A search over the strain along [0001] under uniaxial stress for a desired uniaxial stress in TiMoCN (P3m1)

For TiMoCN (P3m1), the strain along [0001] under uniaxial stress is to be found at which the uniaxial stress equals −1.7 GPa within 0.4 GPa. To this end, a series of calculations is performed in Quantum ESPRESSO 7.5 with PBE. Runs were possible at -1, -0.5, +0.5 and +1 % only, and the discussion below is confined to these settings.

At +0.5 %, the initial calculation yields a value of 1.9 GPa. At −0.5 %, the calculation gives −1.9 GPa. This setting was selected because the preceding value was too high and because more stretching needs more tensile stress. The result agrees with the target of −1.7 GPa to within the tolerance, so no further runs are required.